Which biaxial strain in the (001) plane gives Mn3CoNi4 (Cmmm) the wanted density

Calculations with PET-OMat-S in UPET serve to determine the biaxial strain in the (001) plane at which Mn3CoNi4 (Cmmm) reaches a density of 7.96 g/cm³, within 0.02 g/cm³. Calculations can be carried out only at the following settings: -1.6, -0.8, 0, +0.8 and +1.6 %.

A first run at +0.8 % yields 7.99 g/cm³. Physically, stretching a crystal usually lowers its density. The value so far being too high, the next run uses +1.6 % and produces 7.91 g/cm³. Between the neighbouring settings +0.8 % and +1.6 % lies the target of 7.96 g/cm³, but neither result is within the tolerance. The nearest result belongs to +0.8 %, at 7.99 g/cm³. Interpolating linearly between the two gives about +1.10 % as the point where the target would be reached.